Using PBEsol calculations in VASP, one crystal at a time, we look among 12 crystals of space group P6/mmm for a Grüneisen parameter of 1.363, within 0.020.

Earlier calculations give the Debye temperature of each candidate, as listed in the table below.

| candidate | elastic Debye temperature (K) |
|---|---|
| TaAl2 | 339.1 |
| LaGa2 | 335.9 |
| SrPd5 | 307.8 |
| CaPd5 | 331.7 |
| BaPd5 | 280.4 |
| Hf3AlB8 | 733.3 |
| NiSn | 323.9 |
| HfB2 | 727.3 |
| Hf3TiB8 | 790.2 |
| YCo3B2 | 630.7 |
| SrZn5 | 302.8 |
| Y3ZrB8 | 829.3 |

Earlier results for crystals of space group P6/mmm show that Debye temperature and Grüneisen parameter mostly move in opposite directions, so that a higher Debye temperature tends to go with a smaller value of Grüneisen parameter. We use this to guide the choice among the candidates.

We start with CaPd5, for which the calculation gives 1.767. We are above the target and therefore move to a higher Debye temperature. For HfB2, at 727.3 K, we find 1.368. This is the crystal we were looking for, and it took two runs to find it.